**Adjusting pressure to reach a chosen lattice parameter c in TiTaNbRu3 (Pmm2)**

For TiTaNbRu3 (Pmm2), I searched for the pressure that brings the lattice parameter c to 9.43 Å ± 0.01 Å. All runs used SevenNet-l3i5 in SevenNet. I can only run calculations at the following settings: 0, 2, 4 and 8 GPa.

The first run, at 8 GPa, gave 9.38 Å.

At this point the result is too low. I know that pressure usually shortens the lattice parameters, so the next setting to try is 4 GPa. It gave 9.43 Å. The result lies within the tolerance of the target, so no further runs are needed.